This search looks for the share of Ag replaced by Au that gives InAg6Sn (P4/mmm) a volume per atom of 18.035 Å³, to within 0.010 Å³. Each run is a PBEsol calculation in VASP 6.6.1. The possible settings are 0, 16.7, 41.7, 91.7 and 100 %. Values between them were not calculated.

The search starts at 100 %. This gives 18.206 Å³. A result that is too high at an extreme setting leaves settings on one side only. The search therefore continued with 41.7 %. This run gave 18.031 Å³. This is close enough to the target. The search took two runs in all. An interpolation between the runs places exactly 18.035 Å³ at about 43.03 %.